The minimum direct gap of HfSiC2 (R3m) as a function of biaxial strain in the (0001) plane

At which biaxial strain in the (0001) plane does the minimum direct gap of HfSiC2 (R3m) come to 2.09 eV, within 0.01 eV? We answer this with HSE06 calculations in VASP. Structural relaxation had been carried out with r2SCAN before the present calculations. Calculations are available only at -2.4, -1.2, 0, +1.2 and +2.4 %.

At 0 %, the first calculation yields 2.11 eV. Since the result exceeds the target and the direction of change is not yet known, a second run follows at -2.4 %, yielding 1.99 eV. The runs at -2.4 % and 0 % enclose the target. We therefore choose -1.2 %, between them, which gives 2.05 eV. The target of 2.09 eV lies between the results for -1.2 % and 0 %, which are neighbouring settings, but neither is within the tolerance. The closer one is 0 %, with 2.11 eV. Linear interpolation between the two reaches the target at about -0.4 %.